# Finding the share of Na replaced by Li that gives NaCNO (R3m) a target mean nearest-neighbour distance

We search for the share of Na replaced by Li that sets the mean nearest-neighbour distance of NaCNO (R3m) to 1.49 Å within 0.01 Å. Each run uses PBE in Quantum ESPRESSO. Calculations are available only at 0, 33.3, 66.7 and 100 %.

We begin with 66.7 %, which gives 1.46 Å. The result lies below the target. A second run at 0 % is needed to find the direction. It yields 1.52 Å. The last two runs define a straight line. This line meets the target at about 33 %. We use 33.3 %, the nearest available setting, and obtain 1.49 Å. The search is complete after three runs, as this result lies within the tolerance.

The runs described above are collected below in the order performed.

```
share replaced (%)  mean nearest-neighbour distance (Å)
66.7                                               1.46
0                                                  1.52
33.3                                               1.49
```